**The strain normal to the plane of Si5Ge6Sn (P3m1) as a function of biaxial strain in the (0001) plane, and where it meets the target**

The question is at which biaxial strain in the (0001) plane the strain normal to the plane of Si5Ge6Sn (P3m1) reaches 0.80 %, to within 0.10 %. We answer it by calculation with PBEsol in the unnamed plane-wave code. We should keep in mind that runs can only be made at the following settings: -3, -1.5, +1.5 and +3 %.

The first calculation is done at +1.5 %. It gives -0.53 %.

The value so far is too low. Since a crystal that is stretched in a plane usually gets thinner across it, the next setting should lie on the side this indicates, and so we take -3 %, which gives 1.44 %.

If we draw a straight line through the last two points, it meets the target near -1.5 %. We take -1.5 %, the closest setting we have, and obtain 0.79 %.

With this the target of 0.80 % is reached within the tolerance, and the search ends after three runs.